Calculations with PET-MAD-S 1.6+D3(BJ) in UPET are used to find the share of In replaced by Al at which In4AsP3 (I2_12_12_1) has a volume per atom of 25.578 Å³, within 0.100 Å³. Runs are possible only at the following settings: 0, 12.5, 62.5, 87.5 and 100 %.

The first run, at 100 %, gives 20.793 Å³. 62.5 % was chosen next and gave 22.593 Å³. It was selected because the first run, made at an extreme setting, gave a value that was too low, which leaves only the settings on one side. The last two runs, joined by a straight line, point to about 0 %. The nearest setting that can be used is 0 %, where 25.991 Å³ is found. A straight-line estimate through the last two points gives about 8 %. The nearest available setting is 12.5 %, and it yields 25.258 Å³. Between the adjacent settings 0 % and 12.5 % the result passes 25.578 Å³, but neither run is within the tolerance. The search therefore ends with no setting found. 25.258 Å³, for 12.5 %, is the closest value, and a straight line between the two results reaches 25.578 Å³ at about 7 %.